Search over pressure for a target volume per atom of TiWO5 (I4mm)

We search for the pressure that brings the volume per atom of TiWO5 (I4mm) to 16.187 Å³ ± 0.080 Å³, using PBE in VASP. Only 0, 3, 6, 9 and 12 GPa can be used as settings for the runs.

Starting from 0 GPa gives 17.775 Å³. Because pressure lowers the volume per atom, a value that is too high points to 3 GPa as the next setting. That run gives 17.362 Å³. A straight line through the last two results puts the target near 11.5 GPa. We run the nearest available setting, 12 GPa, and get 16.186 Å³. This is within the tolerance, so the search ends after three runs.

Table of all runs in chronological order:

| pressure (GPa) | volume per atom (Å³) |
|---|---|
| 0 | 17.775 |
| 3 | 17.362 |
| 12 | 16.186 |